The question for Ba4NbInO8 (C2/m) is at which biaxial strain in the (100) plane its volume per atom reaches 17.221 Å³, within 0.030 Å³. I am answering it with PBE calculations in Quantum ESPRESSO. I can only run calculations at the following settings: 0, +1, +2 and +3 %.

I started at 0 %, which gives 17.021 Å³. The value so far was too low. Since stretching a crystal usually gives it more volume, I moved to +2 %, on the side this points to, and obtained 17.429 Å³. Drawing a straight line through the last two results, I estimate the target at roughly +1.0 %. I ran the closest available setting, +1 %, and got 17.222 Å³. This is within the tolerance, so I stopped the search after three runs.